The bulk modulus of 15 crystals of four elements is calculated one candidate at a time, with PBE in Quantum ESPRESSO 7.5, until one comes within 5.0 GPa of 138.1 GPa. The mean nearest-neighbour distance of each candidate, known from earlier calculations, is listed in the following table.

| candidate | structure | mean nearest-neighbour distance (Å) |
|---|---|---|
| LiCdPO4 | I-4 | 1.715 |
| V2MnCoBi2 | R3m | 2.498 |
| Cd3HgSeS3 | P3m1 | 2.592 |
| ScAl2BiO6 | R3 | 1.973 |
| HfTiPb2O6 | Fm-3m | 2.167 |
| YSc2InN4 | I4/mmm | 2.325 |
| ZnCdSeS | Pmm2 | 2.462 |
| ZnCd2TeSe2 | P3m1 | 2.615 |
| Ca2ZrHfS6 | R3 | 2.601 |
| LaSc2AlN4 | P2/m | 2.203 |
| AlInCdO4 | R3m | 2.017 |
| Li2TaSbO6 | R3 | 1.983 |
| BaSrHf2O6 | Fm-3m | 2.264 |
| CsRbHfCl6 | F-43m | 2.751 |
| AlGa2P2N | Imm2 | 2.184 |

For crystals of four elements, a larger mean nearest-neighbour distance has in earlier results usually been accompanied by a lower bulk modulus. The next candidate was selected accordingly.

Starting with BaSrHf2O6, the calculated value is 159.0 GPa.

This result is too high, so a crystal with a larger mean nearest-neighbour distance is taken next: YSc2InN4, with 2.325 Å. It gives 174.8 GPa.

For YSc2InN4, the value departs from the target against the expected trend. This shows that other factors besides the mean nearest-neighbour distance play a part. The search continues. To lower the result, a candidate with a larger mean nearest-neighbour distance is selected: V2MnCoBi2 (2.498 Å), giving 133.2 GPa.

Its value lies within the tolerance, and it is thus the crystal sought.